# Searching crystals of four elements for a given formation energy

Which of 12 crystals of four elements has a formation energy of -2.1809 eV/atom, to within 0.0900 eV/atom? The formation energy is calculated with r2SCAN in VASP, one candidate at a time.

The table lists the volume per atom for each candidate, taken from earlier calculations.

| candidate | volume per atom (Å³) |
|---|---|
| TiCu4GeSe6 (Cm) | 21.6 |
| Al3GaPN3 (P1) | 12.7 |
| Ca2ScVO6 (P4/mmm) | 11.9 |
| Zr3Hf3AlPb (R-3) | 21.7 |
| Cd2SnTe2Se (P-3m1) | 27.6 |
| Na3AgGe2S6 (P1) | 24.2 |
| Cd2Ge2I3N3 (R3) | 24.6 |
| Hf3Nb2MoN6 (P-3m1) | 11.0 |
| Mg3HgSe2S2 (Cm) | 25.1 |
| AlGaAsP (Cm) | 21.5 |
| Pb8Te3SeS4 (Pm) | 29.9 |
| Zr2Ge3Pb4C3 (P3m1) | 22.8 |

Earlier results suggest a rule for crystals of four elements. Those with a larger volume per atom mostly show a higher formation energy, and the next candidate is picked accordingly.

First candidate: AlGaAsP. It gives -0.5845 eV/atom. Too high. The next candidate should have a smaller volume per atom, so Ca2ScVO6 (11.9 Å³) is tried. It gives -3.0950 eV/atom. Since the value is too low, Al3GaPN3 is chosen for its larger volume per atom of 12.7 Å³. Its result is -1.0205 eV/atom. Nothing suitable turned up in three runs. The guiding rule, applied to the results to date, places the volume per atom between 11.9 Å³ and 12.7 Å³. No untested candidate lies in that interval. The closest value was that of Ca2ScVO6, at -3.0950 eV/atom.